For InN (zinc blende), the biaxial strain in the (001) plane that gives a volume per atom of 15.18 Å³, within 0.02 Å³, is sought here with PBEsol in VASP 6.6.1. The accessible settings are limited to -3, -2, -1 and 0 %, and no intermediate values can be run.

The first run, at 0 %, gives 15.52 Å³. Because stretching a crystal usually gives it more volume, a value that is too high indicates which side to search next. The choice is -2 %, giving 15.30 Å³. Next, a linear estimate through the last two runs gives about -3.1 %, so the run is made at -3 %, the nearest available. It gives 15.17 Å³. After three runs, the search ends at -3 %, where the result of 15.17 Å³ meets the target of 15.18 Å³.